Fermi velocity across crystals of space group P-3m1 that contain nitrogen: locating a target value

The candidates are 9 crystals of space group P-3m1 that contain nitrogen, and the target is a Fermi velocity of 3.9 ×10⁵ m/s, within 0.1 ×10⁵ m/s. Calculations with PBE in GPAW 26.7.0 treat them one at a time. Structural relaxation preceded these calculations and used PBEsol. Known values of mean atomic mass for the candidates are as follows.

```json
[
  {"candidate": "ZrTaN2", "mean atomic mass (u)": 75},
  {"candidate": "NbMoN2", "mean atomic mass (u)": 54},
  {"candidate": "Ti2NCl", "mean atomic mass (u)": 36},
  {"candidate": "HfTaN2", "mean atomic mass (u)": 97},
  {"candidate": "WMoN2", "mean atomic mass (u)": 77},
  {"candidate": "VMoN2", "mean atomic mass (u)": 44},
  {"candidate": "TaMoN2", "mean atomic mass (u)": 76},
  {"candidate": "ZrMoN2", "mean atomic mass (u)": 54},
  {"candidate": "TaNbN2", "mean atomic mass (u)": 75}
]
```

For crystals of space group P-3m1 that contain nitrogen, earlier results link a higher mean atomic mass with a higher Fermi velocity in most cases, which indicates where to look next. For Ti2NCl, the first candidate, the result is 1.9 ×10⁵ m/s. This is too low, so a crystal with a higher mean atomic mass is next: NbMoN2, with 54 u. It gives 6.0 ×10⁵ m/s. Joining the last two points by a straight line gives about 45 u as the mean atomic mass for the target. Among those left, VMoN2 at 44 u is nearest, with a result of 4.9 ×10⁵ m/s. After three runs, the search stops short of its aim. The accumulated results and the guiding rule place the mean atomic mass of the wanted crystal between 36 u and 44 u. None of the remaining candidates lies in that interval, and the nearest value obtained was 4.9 ×10⁵ m/s, for VMoN2.